Searching crystals of space group P-3m1 for a crystal with the density I need

Out of 10 crystals of space group P-3m1, which one has a density of 5.326 g/cm³ within 0.200 g/cm³? Candidates are calculated one at a time with PBE in VASP to answer this. The table below gives the mean atomic mass of each candidate, which is already available.

```
candidate  mean atomic mass (u)
Al3P2                     28.58
Mg2CdO3                   34.84
PbTeS4                    77.17
CaLi2O2                   17.19
PdPt2S6                   76.55
HfTa2N4                   85.20
Si4O                      25.67
NaB4                      13.25
Sn2P3                     66.07
Hf2Si3                    88.25
```

Among crystals of space group P-3m1, earlier results indicate that a higher mean atomic mass usually goes with a higher density. That trend is used to guide the search.

Starting with Si4O, the calculation gives 3.241 g/cm³.

That is too low, so the next candidate should have a mean atomic mass that is higher: Mg2CdO3, with 34.84 u. It gives 5.302 g/cm³.

This is the crystal we were looking for, so the search stops here.